# A screen of crystals of space group R3m for a chosen maximum zone-centre phonon frequency without LO shift

The task is to find, among 12 crystals of space group R3m, a crystal whose maximum zone-centre phonon frequency without LO shift is 705.6 cm⁻¹, within 20.0 cm⁻¹. Each candidate is calculated in turn with PET-OMAD-S as implemented in UPET.

For each candidate, the volume per atom from earlier calculations is given in the table below.

```
candidate    volume per atom (Å³)
TiWCN                         9.9
Ta2Nb2C3                     12.2
CdHgTeS                      29.5
Mg5SeS4                      23.2
Si2Ge2Sn                     23.5
Ga5Sb2As2P                   24.4
CuGe4Te2Se3                  21.8
AlGaSbAs                     25.6
ZnHg7Te5Se3                  31.6
MgSiN2                       10.9
ScInN2                       14.8
Cd5Te4Se                     33.0
```

Among crystals of space group R3m, a larger volume per atom has mostly gone together with a lower maximum zone-centre phonon frequency without LO shift in earlier results, and the choice of candidates is guided by this.

We start with Si2Ge2Sn, which gives 453.3 cm⁻¹. The result lies below the target. Moving to a smaller volume per atom, we calculate ScInN2 (volume per atom 14.8 Å³) and find 584.4 cm⁻¹. The value falls short of the target, so we turn to a smaller volume per atom and calculate MgSiN2 (10.9 Å³), which yields 1028.9 cm⁻¹. From the last two results, a linear estimate suggests a volume per atom of about 13.7 Å³. We therefore calculate Ta2Nb2C3, whose volume per atom of 12.2 Å³ is the closest left, and obtain 692.6 cm⁻¹. With this result, the crystal sought has been found, after four runs in total.